## HfTa2Mo3C6 (Pm): share of Mo replaced by W required for a given formation energy

Calculations with PET-OMat-S in UPET were used to find at which share of Mo replaced by W the formation energy of HfTa2Mo3C6 (Pm) came to -0.2768 eV/atom, within 0.0030 eV/atom. Calculations could be carried out only at 0, 33.3, 66.7 and 100 %.

The search began at 66.7 %, where the calculation gave -0.3000 eV/atom. With the result too low and no direction yet known, the next run was placed at 33.3 %. It gave -0.3245 eV/atom.

A straight line through the last two runs reached the target at about 98 %. The nearest available setting, 100 %, gave -0.2767 eV/atom. This met the tolerance, and the search stopped after three runs.